Problem: at which thickness of a film with (11-20) faces does the electron affinity of BN (wurtzite) reach 3.294 eV, within 0.030 eV? Calculations with LDA in GPAW answer this. The structures used here are those relaxed with PBE. The calculations are restricted to the settings 3.8, 6.4, 8.9 and 11.5 Å.

The search begins at 11.5 Å, where the value is 3.136 eV.

The first run used a setting at one end of the range, and its value was too low. Only settings on one side remain, so the next run uses 6.4 Å. It gives 3.302 eV.

The result lies within the tolerance, and the search stops here, after two runs.